## Search over thickness of a film with (110) faces for a target electron affinity of CdS (zinc blende)

For CdS (zinc blende), the question was at which thickness of a film with (110) faces its electron affinity would equal 4.68 eV, within 0.04 eV. It was answered with PW91 calculations run in VASP 6.6.1. The structures used here had first been relaxed with PBE. The settings open to the runs were limited to 4.2, 8.4, 12.5 and 16.7 Å.

The first run, at 12.5 Å, gave 4.56 eV. The result lay below the target, and a second point was needed to find the direction. At 8.4 Å the value was 4.39 eV. Since the value had moved away from the target, the next setting was 16.7 Å, in the other direction. It gave 4.67 eV. Since this lay within the tolerance, the search was complete.